Screening crystals of three elements for a given elastic constant C11

Which of 14 crystals of three elements has an elastic constant C11 of 215.5 GPa, within 10.0 GPa? We answer this by calculating the elastic constant C11 of one candidate after another with r2SCAN+D3(BJ) in the unnamed code.

The following table lists the mean nearest-neighbour distance of the candidates, taken from earlier calculations.

| candidate | mean nearest-neighbour distance (Å) |
|---|---|
| ScGaN2 (P3m1) | 1.9795 |
| In2AsP (R3m) | 2.5744 |
| GaAlN2 (R-3m) | 2.0443 |
| Sc2ZnO4 (spinel) | 2.0385 |
| MoSiSn (P3_212) | 2.7153 |
| Lu2Zr2O7 (Fd-3m) | 2.1195 |
| TaMoS4 (P-6m2) | 2.4333 |
| InAgS2 (I-42d) | 2.4888 |
| Cd3TeS2 (I-4m2) | 2.5937 |
| ScSiS3 (P-31m) | 2.2340 |
| Ga2SeS (P-6m2) | 2.3908 |
| PdTeSe (P-3m1) | 2.6059 |
| AgInTe2 (I-42d) | 2.7842 |
| Zn3TeS2 (I-4m2) | 2.3931 |

For crystals of three elements, earlier results indicate that the elastic constant C11 is mostly lower where the mean nearest-neighbour distance is larger. This trend guides the search.

We start with PdTeSe, which gives 134.8 GPa.

The value is too low. We therefore turn to TaMoS4, whose mean nearest-neighbour distance is smaller at 2.4333 Å, and obtain 218.4 GPa.

This crystal meets the target, and no further candidates are examined.